We want the biaxial strain in its plane at which BaSn2PbF8 (single layer) has a film height of 6.485 Å, to within 0.010 Å. To find it we run PBE+D3(BJ) in SIESTA 5.4.2 at several settings. Calculations can be done at -1.5, 0, +1.5 and +3 %, and at no other setting.

Starting point: 0 %, which gives 6.530 Å.

Above target. To learn which way the value moves, we run at −1.5 % as well and obtain 6.614 Å.

A straight line through the last two runs reaches the target at about +0.8 %. The nearest setting we can use is +1.5 %, and it gives 6.480 Å.

That meets the target of 6.485 Å within the tolerance, so no further runs are needed.